**Screening crystals that contain sulfur for a desired Fermi velocity**

This search covers 13 crystals that contain sulfur. The target is a Fermi velocity of 3.31 ×10⁵ m/s, within 0.20 ×10⁵ m/s, calculated with PBEsol in VASP for one candidate at a time. Structural relaxation had been carried out earlier with PBE, not with the method of these calculations.

For all candidates the mean atomic mass is known in advance, as listed here.

| candidate | structure | mean atomic mass (u) |
|---|---|---|
| ZnCuSeS | P3m1 | 60.0 |
| NiS | rock salt | 45.4 |
| Hg2TeS | R-3m | 140.2 |
| Nb2SeS | P-6m2 | 74.2 |
| In2TeS | R-3m | 97.3 |
| TiCrS2 | P-3m1 | 41.0 |
| V2SeS | P-6m2 | 53.2 |
| LiMnS2 | R-3m | 31.5 |
| NiS | NiAs type | 45.4 |
| MgHgS2 | P4/mmm | 72.3 |
| Ti2SeS | P-6m2 | 51.7 |
| Ga2TeS | R-3m | 74.8 |
| KTiS2 | R-3m | 37.8 |

The choice is guided by earlier results for crystals that contain sulfur: in these, a higher mean atomic mass mostly accompanies a higher Fermi velocity.

Starting with NiS (rock salt), the result is 6.55 ×10⁵ m/s. The result exceeds the target, so the search turns to a lower mean atomic mass. With LiMnS2, whose mean atomic mass is 31.5 u, the value is 3.42 ×10⁵ m/s. With the target at 3.31 ×10⁵ m/s, this result is close enough, and the search concludes with this crystal.